The question was at which biaxial strain in the (0001) plane the Drude plasma energy of IrSn (NiAs type) reached 6.296 eV, within 0.010 eV. We answered it with r2SCAN calculations in the unnamed code. We could run the calculations at -1.6, -0.8, 0, +0.8 and +1.6 % and at no other settings.

A first run at 0 % came out at 6.442 eV.
That was too high. One run did not show which way to go, so we tried -1.6 %. It gave 6.593 eV.
The linear estimate from the last two runs was about +1.55 %. The nearest setting we could use was +1.6 %. There the value was 6.293 eV.
That met the tolerance. The search was over after three runs.